This section reports on a search among 13 films that contain manganese for one with a surface energy of 1.889 J/m², with a tolerance of 0.090 J/m². Each candidate is calculated in turn with PET-OMat-S in UPET. The candidates and their mean nearest-neighbour distances, as known from earlier calculations, are summarised below.

| candidate | crystal structure | film | mean nearest-neighbour distance (Å) |
|---|---|---|---|
| LaMnSi2(001) | Cmcm | 6.0 Å | 2.56 |
| MnSb4(110) | C2/m | 7.9 Å | 2.69 |
| MnAl2Co(110) | P4/mmm | 7.9 Å | 2.46 |
| MnFeGe4(100) | I422 | 5.8 Å | 2.48 |
| Mn2AlB2(100) | Cmmm | 7.2 Å | 2.00 |
| MnNi2Ge2(001) | Cmcm | 5.0 Å | 2.41 |
| MnNi2Sn(110) | Heusler | 6.3 Å | 2.54 |
| MnTe(10-10) | NiAs type | 11.0 Å | 2.80 |
| VMnBi2(11-20) | P-3m1 | 4.2 Å | 2.81 |
| MnFe(110) | CsCl type | 3.9 Å | 2.43 |
| MnFe3(010) | Cmmm | 6.0 Å | 2.42 |
| MnFeTe2(11-20) | P-3m1 | 4.1 Å | 2.63 |
| MnZn2Au(110) | P4/mmm | 3.9 Å | 2.68 |

For films that contain manganese, a larger mean nearest-neighbour distance has mostly been accompanied by a lower surface energy in earlier results. This relation is used to direct the search.

The first candidate is MnFe3(010), whose surface energy comes out as 2.548 J/m². As the value is too high, the search moved to a larger mean nearest-neighbour distance, taking MnNi2Sn(110) (2.54 Å). The outcome was 1.292 J/m². Joining the last two results by a straight line gives a mean nearest-neighbour distance of about 2.48 Å for the target. Among those left, MnFeGe4(100) (2.48 Å) is nearest, and its result was 1.065 J/m². The outcome for MnFeGe4(100) departs from the rule of thumb, as it moved away from the target. This shows that mean nearest-neighbour distance alone does not decide the matter. The search goes on. Since the value falls short of the target, the next candidate was chosen with a smaller mean nearest-neighbour distance. This is MnFe(110), at 2.43 Å, and the result was 2.385 J/m². A straight line through the last two results places the target at a mean nearest-neighbour distance of about 2.45 Å. Of the remaining candidates, MnAl2Co(110) comes nearest, at 2.46 Å, and it gave 1.914 J/m². This crystal is therefore the one sought, and the search is concluded after five runs.